Calculations with r2SCAN in VASP serve to locate the pressure at which Y2MgO4 (I4/mmm) reaches a lattice parameter a of 3.728 Å, within 0.003 Å. Only the settings 0, 2, 4 and 8 GPa were available for the runs.

The first run, at 0 GPa, gives 3.762 Å. The value so far is too high. Since pressure usually shortens the lattice parameters, the next setting is 4 GPa, which gives 3.729 Å. With this value inside the tolerance, the search stops after two runs.